Sought is the pressure at which GaP (R-3m) has a maximum zone-centre phonon frequency without LO shift of 461.2 cm⁻¹, within 3.0 cm⁻¹. Calculations with LDA in VASP are used. Runs are restricted to 0, 4, 8 and 12 GPa, and no other settings can be used.

A first run is made at 4 GPa, giving 485.8 cm⁻¹.

The value is too high. To find which way to go, a run at 0 GPa is made, giving 462.1 cm⁻¹. With this, 461.2 cm⁻¹ is matched within the tolerance after two runs, and the search is closed.